The biaxial strain in its plane is varied for GaIn5Te4Se2 (single layer). The aim is a band gap of 1.39 eV, with a tolerance of 0.03 eV. GPAW computes each run with PBEsol. We can run the calculation at 0, +1, +2 and +3 %, and at no other setting.

First run: at 0 %, the value is 1.57 eV.

An extreme setting was tried first. The value there is too high. Only one direction is left open. Setting +1 % is run next. It yields 1.41 eV. The result is close enough to 1.39 eV. No further run is needed.